**TaNbP2 (Cm): reaching a target formation energy by varying the share of P replaced by As**

The formation energy of TaNbP2 (Cm) depends on the share of P replaced by As. Which share of P replaced by As gives -0.835 eV/atom, within 0.020 eV/atom? r2SCAN calculations in GPAW are used to find out. Runs are available only at 0, 16.7, 50, 83.3 and 100 %.

First run: 0 %, giving -1.070 eV/atom. The first run sat at an extreme setting and came out too low. That leaves settings on one side only. 50 % is next. It gives -0.888 eV/atom. The last step went the right way, but not far enough. The next run is at 100 %, further on. It gives -0.722 eV/atom. The runs at 50 % and 100 % are on either side of the target. The next one is at 83.3 % and gives -0.776 eV/atom. Neither 50 % nor 83.3 % gives a result within the tolerance, though -0.835 eV/atom lies between the two. The best available is 50 %, which gives -0.888 eV/atom. Interpolating linearly gives about 66 % for the target.